Finding the share of N replaced by O at which Si3Ge3N8 (P-6) reaches a target distance to the site's neighbours

For Si3Ge3N8 (P-6), the share of N replaced by O is varied until the distance to the site's neighbours comes to 1.841 Å, within 0.005 Å. The calculations use PET-OMat-S in UPET. Calculations are limited to 0, 4.17, 6.25 and 12.5 %.

Starting at 6.25 % gives 1.929 Å. Since one run cannot show the direction, and the value is above the target, the next run is at 0 %. It yields 1.843 Å. That meets the target of 1.841 Å. Search complete.